## On the pressure required for a given elastic constant C12 in SiO2 (rutile)

At which pressure does the elastic constant C12 of SiO2 (rutile) reach 253.03 GPa, within 6.00 GPa? This was determined by PBEsol calculations in Quantum ESPRESSO 7.5. The setting may take the values 0, 4, 8 and 16 GPa and no others.

The first run, at 0 GPa, gives 196.88 GPa.

The value from the first run, taken at an end of the range, was too low. Since the search cannot go further in that direction, it proceeds to 8 GPa, where the value is 253.48 GPa.

This value meets the target within the tolerance, and the search is therefore complete.